### Setting the strain normal to the plane of Si3N4 (P6_3/m) by biaxial strain in the (0001) plane

We looked for the biaxial strain in the (0001) plane that brings the strain normal to the plane of Si3N4 (P6_3/m) to -0.451 % (tolerance 0.050 %), calculating with PET-MAD-S 1.6 in UPET 0.3.1. The settings open to us are limited to -1.5, -0.75, +0.75 and +1.5 %.

The first run, at -0.75 %, gives 0.326 %. Because a crystal that is stretched in a plane usually gets thinner across it, a result that is too high calls for a move towards +0.75 %. That run gives -0.296 %. The result moved towards the target without reaching it. Going further, to +1.5 %, gives -0.549 %. -0.451 % falls between the results for +0.75 % and +1.5 %, two adjacent settings, but neither result is within the tolerance, so no setting qualifies. The best is +1.5 %, with -0.549 %. A straight line between them meets the target at roughly +1.21 %.

The runs described above are listed below in the order in which they were carried out.

| strain (%) | normal strain (%) |
|---|---|
| -0.75 | 0.326 |
| 0.75 | -0.296 |
| 1.5 | -0.549 |